Finding the strain along [001] under uniaxial stress that gives Fe2Ni9Pt (Cmmm) a chosen density

For Fe2Ni9Pt (Cmmm) I look for the strain along [001] under uniaxial stress at which the density comes to 10.53 g/cm³, within 0.01 g/cm³, using PBEsol calculations in VASP. For this question I work with the settings -1.5, 0, +1.5 and +3 % only, because those are the ones at which a run can be done.

To start, I take +3 % and get 10.45 g/cm³. So far the result is too low, and I know that stretching a crystal usually lowers its density. That points me to 0 %. It gives 10.53 g/cm³. That meets the target 10.53 g/cm³ within the tolerance, and I stop.